For MoP (WC type), we are looking for the strain along [11-20] under uniaxial stress that gives a density of 7.163 g/cm³ within 0.006 g/cm³. Each run is a PBE calculation in VASP. For now, the set of settings we can run is limited to 0, +1.2, +2.4 and +3.6 %.

First up is the run at 0 %, which gives 7.251 g/cm³.
Our current value is too high, and stretching a crystal usually lowers its density. That tells us which side to search, so the next setting was +1.2 %, giving 7.207 g/cm³.
From the last two points, a straight line hits the target at roughly +2.4 %. The closest setting on offer is +2.4 %, with a result of 7.164 g/cm³.
This meets the target of 7.163 g/cm³ within the tolerance, and the search is finished.